**Which value of the thickness of a film with (11-20) faces brings TeO3 (R-3c) to the wanted electron affinity**

The question was what thickness of a film with (11-20) faces brings the electron affinity of TeO3 (R-3c) to 8.566 eV, give or take 0.030 eV. I searched for the answer with PBE+D4 in CP2K 2026.2. The structures themselves come from an earlier relaxation with PBE. Runs are possible only at 5.1, 7.6, 10.1 and 12.6 Å.

Starting at 5.1 Å, I got a value of 7.951 eV.

The value from my first run was too low, and that run had used the last setting available in that direction. That left one side only, so I tried 10.1 Å and got 8.514 eV.

The direction was right but the step too small, so the next run was at 12.6 Å, which gave 8.581 eV.

Close enough to the target, so I stopped here.